Goal: a band gap of 1.09 eV (within 0.02 eV) for ZnGeO3 (R3c), to be reached by adjusting the biaxial strain in the (0001) plane. All runs used PBE+D3 in CP2K 2026.2. We could run the calculations at -2, -1, 0, +1 and +2 %, and at no other settings.

The first run, at −2 %, gave 1.33 eV.

The first run had used a setting at one end of the range, and its result was too high. Only settings on one side were left, so −1 % came next. It gave 1.26 eV.

Fitting a straight line to the last two runs gave about +1.4 %. The closest setting on hand, +1 %, was run next and gave 1.09 eV.

That met the target within the tolerance. The search was closed after three runs.